**Finding the pressure that gives Sc (hcp) the wanted lattice parameter c**

Problem: at which pressure does the lattice parameter c of Sc (hcp) reach 5.05 Å, to within 0.01 Å? We answer this with r2SCAN calculations in VASP. Keep in mind that calculations are available only at 0, 1.5, 3 and 4.5 GPa, so the answer has to be one of these settings.

A first run at 0 GPa gives 5.19 Å. So far the result is too high. Recall that pressure usually shortens the lattice parameters. Following that, we try 3 GPa next and obtain 5.10 Å.

A straight line through the last two runs reaches the target at about 4.7 GPa. The nearest available setting is 4.5 GPa, which gives 5.05 Å. This meets the target of 5.05 Å within the tolerance, so no further runs are needed.